To see where the ionisation energy of MoS2 (P6_3/mmc) comes to 5.665 eV within 0.030 eV, I varied the number of layers and calculated each case with rVV10 in Quantum ESPRESSO. I can't choose the setting freely. The runs can be done at 1, 2, 3 and 4 layers and at no other values.

My first run, at 3 layers, gave 5.537 eV. That is too low, and from one run I couldn't tell which way to go, so I tried 4 layers next. It gave 5.504 eV. The last step went the wrong way, so I tried 2 layers on the other side. It gave 5.654 eV. This meets the target of 5.665 eV within the tolerance, and I ended the search after three runs.